## Tuning of the mean nearest-neighbour distance of Sc2InN3 (Pmmm) by share of Sc replaced by Y

Sought is the share of Sc replaced by Y at which Sc2InN3 (Pmmm) has a mean nearest-neighbour distance of 2.39 Å, within 0.01 Å. Calculations with PBEsol in VASP 6.6.1 are used. Calculations can be carried out only at 0, 25, 50, 75 and 100 %.

The first run, at 75 %, gives 2.35 Å. The value is too low. To find which way to go, a run at 100 % is made, giving 2.39 Å. The target of 2.39 Å is thus met within the tolerance, and the search is concluded after two runs.